This memo records a search for the biaxial strain in the (001) plane at which LiScTeS (Pmm2) reaches a density of 4.002 g/cm³, give or take 0.007 g/cm³. All runs use PBE in CP2K. I can run the calculation at -3, -2, -1 and 0 % and at no other setting.

At 0 % the result is 3.872 g/cm³. It is known that stretching a crystal usually lowers its density. The value I have is too low, so I stepped to -1 % on the appropriate side and obtained 3.917 g/cm³. A linear estimate from the last two points puts the target near -2.9 %. I ran the closest setting, -3 %, and got 4.004 g/cm³. The result is within tolerance of the target, so no further runs are needed. Total: three runs.